Question: at which biaxial strain in the (001) plane does the mean nearest-neighbour distance of Ti2MnFe (P4/mmm) reach 2.590 Å, within 0.001 Å? Answered by calculations with PBE in the unnamed plane-wave code. Available settings for the runs: 0, +0.75, +1.5 and +2.25 %. No other values can be run.

Initial setting +2.25 %. Result: 2.599 Å.

Value too high at this point. Because stretching a crystal usually moves its atoms apart, the correction points toward +1.5 %. Run at +1.5 %: 2.590 Å. The target was 2.590 Å, and this result is within tolerance. Done.